The aim is to find, among 9 crystals with the half-Heusler structure, one with a longitudinal speed of sound of 3.376 km/s to within 0.030 km/s. Candidates are calculated one after another using PET-OMat-S in UPET. For each candidate, the volume per atom is known from earlier calculations and is given here.

```
candidate  volume per atom (Å³)
InNiSn                    20.17
TaGaPt                    18.56
HfPdGe                    19.28
TaAlPt                    18.59
BaSrSi                    40.14
ZrCoP                     15.36
TaInPt                    20.49
HfPtGe                    19.61
TaTlPt                    21.05
```

Previous results show a trend within crystals with the half-Heusler structure: a larger volume per atom mostly goes with a lower longitudinal speed of sound. The search uses this to choose.

As a starting point, InNiSn is calculated, giving a longitudinal speed of sound of 3.935 km/s.

Since the result exceeds the target, the next candidate is TaTlPt, with a larger volume per atom of 21.05 Å³. Its result is 3.769 km/s.

Because the last result is too high, BaSrSi is chosen next for its larger volume per atom, 40.14 Å³. It yields 3.377 km/s.

In total three runs were needed to find the crystal that was looked for.